At which biaxial strain in the (10-10) plane does the density of NaBiO2 (R-3m) come to 7.354 g/cm³, within 0.020 g/cm³? This is determined below with SevenNet-0+D3(BJ) in SevenNet. The settings considered here are restricted to 0, +1.5, +3 and +4.5 %.

A first calculation at +1.5 % gives 7.192 g/cm³.

It is known that stretching a crystal usually lowers its density. With the current value too low, the calculation was therefore repeated at 0 %, which yielded 7.340 g/cm³. The target is thus reached within the tolerance, and the search was completed after two runs.